The task is to identify which of 14 crystals of space group I4/mcm has a mean nearest-neighbour distance of 2.0612 Å, within 0.0400 Å. The mean nearest-neighbour distance is calculated with PBEsol in VASP, one candidate at a time. The following table gives the known mean atomic mass for every candidate.

| candidate | mean atomic mass (u) |
|---|---|
| KAlTe2 | 80.32 |
| SnS2 | 60.94 |
| LaLuO3 | 72.38 |
| CaPbO3 | 59.05 |
| TaSb2 | 141.49 |
| Mo2B | 67.57 |
| AlInSe2 | 74.94 |
| CaMnO3 | 28.60 |
| ZnSnTe2 | 109.82 |
| PdGe2 | 83.89 |
| NaScTe2 | 80.79 |
| SrMnO3 | 38.11 |
| CaFeF4 | 28.65 |
| Al5Pt | 55.00 |

The choice of candidates is guided by earlier results for crystals of space group I4/mcm, in which a higher mean atomic mass mostly accompanies a larger mean nearest-neighbour distance.

Starting with PdGe2, one obtains a mean nearest-neighbour distance of 2.6066 Å.

This is too high, so a crystal with a lower mean atomic mass is taken next. The choice is CaFeF4, with a mean atomic mass of 28.65 u, and it gives 2.0539 Å.

It is thus the crystal that was sought, and the search ends here.